# Tuning the strain normal to the plane of GeC (zinc blende) by varying the biaxial strain in the (001) plane

We sought the biaxial strain in the (001) plane at which the strain normal to the plane of GeC (zinc blende) reaches −1.3 %, within 0.2 %. The strain normal to the plane was calculated with GFN1-xTB in tblite 0.8.0. Only -2, -1, +1 and +2 % are available as settings for the runs.

At +1 %, the result is −0.8 %.

It is known that a crystal that is stretched in a plane usually gets thinner across it. The result so far was too high, so the next setting was +2 %. This gave −1.6 %. The search ended without a setting that meets the tolerance. The results for the neighbouring settings +1 % and +2 % bracket the target of −1.3 %, yet both miss it. +2 % comes closest, at −1.6 %. A linear fit between the two points crosses the target at about +1.6 %.